Target: a volume per atom of 10.089 Å³ for SnSiO4 (P-42_1m), within 0.020 Å³, set by biaxial strain in the (001) plane. Runs use PBE in VASP. Calculations are available only at -0.75, 0, +0.75 and +1.5 %.

The first run, at +1.5 %, gives 10.421 Å³. So far the value is too high, and stretching a crystal usually gives it more volume. This points to 0 %, which gives 10.196 Å³. A straight line through the last two runs reaches the target at about -0.71 %. The nearest available setting, -0.75 %, gives 10.088 Å³. The target 10.089 Å³ is met within the tolerance, which ends the search after three runs.